## Candidates for a target formation energy among crystals of three elements

Which of 11 crystals of three elements has a formation energy of -1.5748 eV/atom within 0.0900 eV/atom? Candidates are calculated one at a time with PBEsol in CP2K.

Known volumes per atom of the candidates, from earlier calculations, are as follows.

```
candidate  structure  volume per atom (Å³)
Co2RuSi6       P-3m1                  13.3
Pt2SiGe       Pmc2_1                  15.8
CdPb3Se4       Pm-3m                  27.9
Ga4InAs5         R3m                  24.4
NbInO4         P-4m2                  11.3
ZnIn2S4         Ama2                  23.5
TaNbO5            Pm                  13.7
CaMgTe4       P2_1/c                  32.5
TaAlRu2       P4/mmm                  14.5
BaAlGe         P-6m2                  28.5
SrMg2O3         Immm                  12.3
```

The choice of candidate follows a trend seen in earlier results for crystals of three elements. There, a larger volume per atom mostly comes with a higher formation energy.

1. First run: TaNbO5, giving -2.8160 eV/atom.
2. To raise the value, a crystal with a larger volume per atom is taken: Ga4InAs5, at 24.4 Å³. Its result is -0.2586 eV/atom.
3. To bring the value down, a crystal with a smaller volume per atom is taken: TaAlRu2, at 14.5 Å³. Its result is -0.6628 eV/atom.

Search closed without a match. The results so far and the search rule place the wanted crystal at a volume per atom between 13.7 Å³ and 14.5 Å³. None of the untried candidates falls in that interval. Closest result: TaAlRu2, at -0.6628 eV/atom.